Starting from 13 tin-doped crystals, candidates were calculated one by one with PET-OMat-S in UPET 0.3.1 to find one with a substitution energy of 2.95 eV, within 0.10 eV.

Values of the change in volume per atom were available from earlier calculations for all candidates. They are collected in the table below.

```
candidate	crystal structure	defect	change in volume (%)
FeGe2	I4/mcm	Sn-doped, cell of 24 atoms	2.054
Sc2AlGaO6	R3	Sn-doped, cell of 40 atoms	1.377
Ga2Ag2TeS3	C2	Sn-doped, cell of 32 atoms	2.096
Al2GaInO6	P-3m1	Sn-doped, cell of 40 atoms	2.915
Ni3Si	Cu3Au type	Sn-doped, cell of 32 atoms	2.427
YScInN3	Imm2	Sn-doped, cell of 54 atoms	-0.127
AlGaAg2Se4	I-4	Sn-doped, cell of 32 atoms	2.334
VMn2Al	Heusler	Sn-doped, cell of 32 atoms	1.602
NbAl3	I4/mmm	Sn-doped, cell of 36 atoms	1.416
Hf3Ge2	P4/mbm	Sn-doped, cell of 30 atoms	1.556
AlIn2N3	P3m1	Sn-doped, cell of 36 atoms	2.466
AlGa2PN2	Cm	Sn-doped, cell of 36 atoms	9.838
AlGa2As2P	P3m1	Sn-doped, cell of 24 atoms	2.242
```

Among tin-doped crystals, a larger change in volume per atom mostly went with a higher substitution energy in earlier results, and the search made use of this. The search started from Sn-doped NbAl3, which gave 1.32 eV. The result was below the target, and the next candidate was chosen with a larger change in volume per atom. This was Sn-doped AlIn2N3 (2.466 %), which gave 2.90 eV. This crystal satisfied the target within the tolerance, and no further candidates were checked.